## Selecting from crystals that contain oxygen by density

Calculations with PBE in CP2K were run on 11 crystals that contain oxygen, one at a time, to find one whose density reached 6.060 g/cm³ within 0.090 g/cm³.

Candidates, with their mean atomic mass already known:

```
candidate    structure  mean atomic mass (u)
Si2GeSn3O12         P1                    38
ZrSeO            P2_13                    62
ScInSi2O7           C2                    30
Ca2ZrTiO6       P4/mmm                    32
CaTiSO2           P3m1                    30
La2CuO4           Cmce                    58
NaLi7HfO6           P1                    23
LaYH2O4            P-1                    37
KLaRuO4           I4mm                    49
Si3GeO8           P2/m                    24
ScInO3              Cm                    42
```

Among crystals that contain oxygen, a higher mean atomic mass had mostly gone with a higher density in earlier results. The search was steered by this.

A first calculation on CaTiSO2 gave a density of 3.539 g/cm³.

Since the value was too low, the next candidate needed a higher mean atomic mass. ZrSeO, at 62 u, was run and gave 6.111 g/cm³.

The value fell within the tolerance, so the search ended with this crystal.